Among 12 films with (11-20) faces, one with an electron affinity of 3.900 eV to within 0.060 eV is sought. Each candidate in turn is calculated with rev-vdW-DF2 in CP2K. The structures entering these calculations are those obtained earlier by relaxation with PBE.

Previous calculations provide the band gap for all candidates.

| candidate | crystal structure | film | band gap (eV) |
|---|---|---|---|
| TaSiC2(11-20) | R3m | 6.4 Å | 0.204 |
| HfSiC2(11-20) | R3m | 9.9 Å | 0.756 |
| SrIn2P2(11-20) | P6_3/mmc | 8.3 Å | 0.349 |
| ScAl2InN4(11-20) | R-3m | 6.2 Å | 0.166 |
| Al2GaSbAs2(11-20) | P3m1 | 6.3 Å | 0.251 |
| InAuTeSe(11-20) | R3m | 6.8 Å | 0.235 |
| AlBN2(11-20) | R3m | 7.2 Å | 1.871 |
| ZnHgS2(11-20) | P3m1 | 6.0 Å | 1.692 |
| Ga4InAs2P3(11-20) | R3m | 4.0 Å | 1.720 |
| InBP2(11-20) | R3m | 7.4 Å | 0.643 |
| VAlC2(11-20) | P3m1 | 6.8 Å | 0.349 |
| HfTiSi2C4(11-20) | P3m1 | 8.1 Å | 0.932 |

For films with (11-20) faces, previous results indicate that the electron affinity is mostly smaller where the band gap is larger. The search uses this to select candidates.

For Al2GaSbAs2(11-20), the first candidate, the calculated electron affinity is 4.987 eV. To bring the value down, a crystal with a larger band gap is needed. ZnHgS2(11-20), with 1.692 eV, gives 4.455 eV. Too high a result calls for a larger band gap. The choice falls on AlBN2(11-20), whose band gap is 1.871 eV, and it gives 3.162 eV. A straight line through the last two results suggests a band gap near 1.769 eV. Ga4InAs2P3(11-20), at 1.720 eV, is the nearest remaining candidate and yields 3.726 eV. Across four runs, the search narrowed the band gap of the wanted crystal to the interval from 1.692 eV to 1.720 eV, as the results and the guiding rule require. The candidate list holds no untried crystal in that interval, and the search ends without a result. The closest value obtained was that of Ga4InAs2P3(11-20), 3.726 eV.